Target: an elastic constant C13 of 33.8 GPa, within 0.8 GPa, among 11 crystals that contain mercury. Candidates are run one by one with Stillinger-Weber in LAMMPS.

For each candidate, the volume per atom from earlier calculations is as follows.

```json
[
  {"candidate": "Hg5Te2Se3", "structure": "R3m", "volume per atom (Å³)": 30.3},
  {"candidate": "Zn5HgTe5Se", "structure": "P3m1", "volume per atom (Å³)": 28.2},
  {"candidate": "Hg3TeS2", "structure": "P3m1", "volume per atom (Å³)": 27.6},
  {"candidate": "CdHg4S5", "structure": "I-4m2", "volume per atom (Å³)": 25.1},
  {"candidate": "ZnCdHgSe3", "structure": "P3m1", "volume per atom (Å³)": 26.0},
  {"candidate": "ZnCd2HgSe2S2", "structure": "R3m", "volume per atom (Å³)": 25.1},
  {"candidate": "ZnHg7Te5Se3", "structure": "R3m", "volume per atom (Å³)": 30.8},
  {"candidate": "Hg7Se3S4", "structure": "R3m", "volume per atom (Å³)": 26.4},
  {"candidate": "Cd5HgSe4S2", "structure": "P3m1", "volume per atom (Å³)": 26.8},
  {"candidate": "Zn5HgSe2S4", "structure": "P3m1", "volume per atom (Å³)": 21.7},
  {"candidate": "Zn2Hg6Te6SeS", "structure": "R3m", "volume per atom (Å³)": 30.4}
]
```

Among crystals that contain mercury, a larger volume per atom has mostly gone with a lower elastic constant C13 in earlier results, and the choice follows this. The search starts with Zn2Hg6Te6SeS, which gives 35.7 GPa. That is too high, so a crystal with a larger volume per atom is next: ZnHg7Te5Se3, at 30.8 Å³. It gives 33.2 GPa. The match to 33.8 GPa identifies this crystal as the one sought. Two runs were made in all.